At which strain along [110] under uniaxial stress does the volume per atom of LiFeP (P4/nmm) come to 13.282 Å³, within 0.020 Å³? Calculations with PBEsol in VASP answer the question. Runs exist only at the following settings: 0, +1.5, +3 and +4.5 %.

The search begins at 0 %, which gives 12.926 Å³. Because the value is too low and stretching a crystal usually gives it more volume, the search chooses +1.5 % next. That run returns 13.049 Å³.

From a linear estimate through the last two points, the target lies near +4.3 %. We take +4.5 %, the nearest setting, and get 13.292 Å³. This value falls within the tolerance of the target, so the search ends here after three runs.